This entry determines, by calculations with PET-MAD-S 1.6 in UPET, the biaxial strain in the (100) plane that brings the mean nearest-neighbour distance of La4TeSO4 (Cmmm) to 2.5832 Å within 0.0020 Å. Results can be obtained at -0.8, 0, +0.8 and +1.6 % and at no other setting.

A first run at -0.8 % gives 2.5771 Å.

The value so far is too low. Since stretching a crystal usually moves its atoms apart, the next setting is 0 %, which gives 2.5869 Å.

The target of 2.5832 Å lies between the results for -0.8 % and 0 %, which are neighbouring settings, but neither falls within the tolerance. The closer of the two is 0 %, at 2.5869 Å. A linear interpolation between them reaches the target at about -0.30 %.